At which biaxial strain in the (001) plane does the mean nearest-neighbour distance of Cr2GaAuO4 (C2/m) reach 1.988 Å, within 0.001 Å? This question is answered by calculations with PBEsol in the unnamed plane-wave code. Only the settings -2, -1, 0, +1 and +2 % can be used in the calculations.

We begin at 0 % and obtain 1.997 Å. The value obtained so far is too high. Since stretching a crystal usually moves its atoms apart, the next run uses -2 %, which gives 1.978 Å. From the last two runs, a linear estimate gives about -0.9 %. The next run is made at -1 %, the setting closest to it, with the result 1.988 Å. This result lies within the tolerance of the target, and the search ends here.

The table below lists all runs described above, in the order in which they were carried out.

```
strain (%)  mean nearest-neighbour distance (Å)
0                                         1.997
-2                                        1.978
-1                                        1.988
```